Workflow record: lattice parameter a of SnPbSe2 (P4/mmm) controlled by share of Se replaced by S

Runs with PBEsol in VASP 6.6.1 were made to find the share of Se replaced by S at which SnPbSe2 (P4/mmm) had a lattice parameter a of 4.2672 Å, within 0.0070 Å. Runs were possible only at the following settings: 0, 25, 50, 75 and 100 %.

Starting at 100 %, the calculated value was 4.1202 Å. A value that was too low came from the first run, which had used the setting at the end of the range. The search therefore continued with 50 % on the only side left, and this run gave 4.1974 Å. The last two runs, joined by a straight line, pointed to about 5 %. At 0 %, the closest available setting, the result was 4.2645 Å. This was within the tolerance of the target, and the search ended after three runs.